**Selecting a crystal by minimum direct gap from crystals that contain nitrogen**

A minimum direct gap of 0.96 eV, within 0.20 eV, is the target for a search among 11 crystals that contain nitrogen. The calculations use HSE06 in VASP 6.6.1, one candidate after another. Before these calculations, the structures had been relaxed with PBEsol. For each candidate, the mean atomic mass is already available:

```
candidate             mean atomic mass (u)
GaIn3N4 (P-43m)                         59
AlNO4 (P2_1)                            17
ScAl2B3N6 (P31m)                        18
NaAlBrN (R3m)                           36
Sc3AlN4 (P-6m2)                         27
NaHfCuN2 (P-4m2)                        59
LiMgN (half-Heusler)                    15
Li3N (P6/mmm)                            9
MgSiSbN (P3m1)                          47
AlBN2 (R3m)                             16
Al4GaBN6 (P3m1)                         23
```

The search is guided by a trend seen in earlier results for crystals that contain nitrogen: where the mean atomic mass is higher, the minimum direct gap is mostly smaller.

For the first candidate, AlBN2, the minimum direct gap comes out as 5.32 eV. The result is too high. A crystal with a higher mean atomic mass follows, MgSiSbN at 47 u, and gives 0.84 eV. This crystal meets the target of 0.96 eV within the tolerance and is the one that was looked for.